Finding the biaxial strain in the (001) plane that gives NiF2 (rutile) the wanted density

The aim was to find the biaxial strain in the (001) plane at which NiF2 (rutile) has a density of 4.947 g/cm³, to within 0.008 g/cm³, using PBEsol calculations in the unnamed plane-wave code. The available runs are restricted to -1.6, -0.8, 0, +0.8 and +1.6 %, and intermediate settings were not computed.

The search began at -1.6 %, where the value is 5.006 g/cm³. The value so far is too high, and since stretching a crystal usually lowers its density, the next run moved to 0 %, which gave 4.920 g/cm³. A straight line through the last two runs reaches the target at about -0.50 %. The nearest available setting is -0.8 %, which gives 4.962 g/cm³. Since the target of 4.947 g/cm³ lies between the results for -0.8 % and 0 %, which are neighbours among the available settings, and neither is within the tolerance, the search finds no suitable setting. The best is -0.8 % with 4.962 g/cm³. A straight line through both results meets the target near -0.51 %.